## Finding the share of Te replaced by Se at which SnTe (rock salt) has the desired Debye temperature

Calculations with PET-MAD-S 1.6, run in UPET 0.3.1, are used to find the share of Te replaced by Se that gives SnTe (rock salt) a Debye temperature of 204 K within 2 K. The runs are restricted to the settings 0, 25, 50, 75 and 100 %. Intermediate values cannot be computed.

A first run is made at 25 %. It gives 195 K. The result falls short of the target. To find which way to go, a further run is made at 0 %, which gives 186 K. By a linear estimate from the last two runs, the target lies near 50 %. The closest available setting, 50 %, gives 205 K. This value meets the tolerance, and no further runs are needed.